### Films with (100) faces that contain nickel: identification of a crystal with a specified maximum atomic spin moment

Which of 11 films with (100) faces that contain nickel has a maximum atomic spin moment of 3.9 μB, within 0.1 μB? The maximum atomic spin moment is calculated with PBE in VASP 6.6.1, one candidate at a time. For reference, the density of states near the Fermi level of each candidate, known from previous calculations, is tabulated here.

```
candidate       crystal structure                     film  DOS within 0.2 eV of the Fermi level (states/eV per atom)
AlCoNi3Pt(100)                  –  13 Å, Al at the surface                                                      1.146
Fe4Ni(100)                   C2/m                   17.5 Å                                                      0.971
NiPt(100)                       –   9 Å, Pt at the surface                                                      1.631
CoNiPd(100)                  I4mm                    6.6 Å                                                      1.179
Ni3AuPt(100)                    –   8 Å, Au at the surface                                                      1.571
Fe3Ni2(100)                  C2/m                    5.8 Å                                                      1.110
Fe2CoNi3(100)                  C2                    4.1 Å                                                      1.107
MnGaNi2(100)               I4/mmm                    5.7 Å                                                      0.664
Fe2CoNi(100)                I-4m2                    7.0 Å                                                      1.102
CoNi3Pt2(100)                C2/m                   12.8 Å                                                      1.393
Ni5Pd(100)                   C2/m                   12.4 Å                                                      1.813
```

In earlier results for films with (100) faces that contain nickel, the maximum atomic spin moment is mostly smaller where the density of states near the Fermi level is higher. This was taken as a guide for the search among films with (100) faces that contain nickel. The first candidate is NiPt(100). Its maximum atomic spin moment comes out as 0.8 μB. Too low. Next is MnGaNi2(100), whose density of states near the Fermi level is lower (0.664 states/eV per atom). Result: 3.9 μB. The crystal sought is therefore this one. No further candidates were examined.